Calculations with PET-MAD-S 1.6 in UPET 0.3.1 are made one candidate at a time, to find which of 11 crystals of space group Cm that contain nitrogen has a Young's modulus of 349.85 GPa, within 9.00 GPa.

The table below lists the formation energy of each candidate, taken from earlier calculations.

| candidate | formation energy (eV/atom) |
|---|---|
| ScIn5N6 | -0.4145 |
| Y2ScInN4 | -1.5220 |
| Y3Sc2AlN6 | -1.8517 |
| Ga5AsP2N2 | -0.3675 |
| Al2B4P5N | -0.4530 |
| Ga6PN5 | -0.5034 |
| Zr4Hf4C3N5 | -1.6919 |
| Ta4VCN4 | -1.1969 |
| Zr5HfCN5 | -1.8573 |
| Sc2AlGaN4 | -1.4620 |
| AlIn2AsN2 | -0.3498 |

A useful pattern holds for crystals of space group Cm that contain nitrogen in earlier results: a higher formation energy mostly comes with a lower Young's modulus. Starting with Y3Sc2AlN6, the calculation gives 263.17 GPa. Below the target, then. Next in line is Zr5HfCN5, chosen for its lower formation energy of -1.8573 eV/atom, and it gives 347.22 GPa. This is the crystal the search was looking for, found after two runs.